### Locating a target c-axis product of resistivity and mean free path for Rb (bcc) by scanning the biaxial strain in the (001) plane

The target is a c-axis product of resistivity and mean free path of 25.08 ×10⁻¹⁶ Ω m² (within 0.01 ×10⁻¹⁶ Ω m²) for Rb (bcc). Calculations with PBEsol in the unnamed code locate the required biaxial strain in the (001) plane. Within this study, simulations are restricted to -1.6, -0.8, +0.8 and +1.6 %.

At +0.8 %, the initial calculation yields 25.05 ×10⁻¹⁶ Ω m². The value falls short of the target. Since a single run gives no direction, we try +1.6 % next, obtaining 24.79 ×10⁻¹⁶ Ω m². Reversing direction, we run at −0.8 % and obtain 25.08 ×10⁻¹⁶ Ω m². This lies within the tolerance of the target, so the search ends after three runs.

In order of execution, the calculations discussed above are as follows.

```
strain (%),c-axis product of resistivity and mean free path (×10⁻¹⁶ Ω m²)
0.8,25.05
1.6,24.79
-0.8,25.08
```